Looking for the biaxial strain in the (001) plane that gives Sc5InN6 (P2/m) the wanted volume per atom

At which biaxial strain in the (001) plane does the volume per atom of Sc5InN6 (P2/m) come to 12.042 Å³, give or take 0.020 Å³? We answer this with PBE runs in the unnamed plane-wave code. The available settings are limited to 0, +0.8, +1.6 and +2.4 %, and the answer must be sought among these.

The first run, at 0 %, gives 11.742 Å³.

The value so far is too low. Since stretching a crystal usually gives it more volume, the next run uses +1.6 %, which gives 12.035 Å³. Close enough to 12.042 Å³, so we're done.